The aim is to find, among 9 crystals that contain zirconium, a crystal with a formation energy of -0.363 eV/atom, accepted within 0.030 eV/atom. Each candidate is calculated separately with r2SCAN+SOC, using the unnamed code.

For each candidate, the mean nearest-neighbour distance is already known from previous calculations and is listed below.

```
candidate          mean nearest-neighbour distance (Å)
ZrCdCu2Te4 (Aem2)                                2.620
Zr3TaC4 (Pm-3m)                                  2.320
ZrHfTaN3 (P3m1)                                  2.231
ZrNb2CN2 (P3m1)                                  2.228
ZrTaVN3 (P-6)                                    2.111
ZrIn2F6 (C2/m)                                   2.125
ZrHf2TaN4 (P3m1)                                 2.232
ZrHf2WN4 (P3m1)                                  2.204
ZrTiC2 (P-3m1)                                   2.258
```

Earlier results for crystals that contain zirconium show that those with a larger mean nearest-neighbour distance mostly have a higher formation energy. The next candidate is chosen with this in mind.

Starting with ZrHf2WN4, the calculated formation energy is -1.357 eV/atom.

To bring the value up, the next candidate should have a larger mean nearest-neighbour distance. The choice is Zr3TaC4, at 2.320 Å, which gives -0.991 eV/atom.

Because the value is too low, the search turns to ZrCdCu2Te4, which has a larger mean nearest-neighbour distance (2.620 Å). The calculation gives -0.376 eV/atom.

This crystal is the one that was looked for, so the search ends here.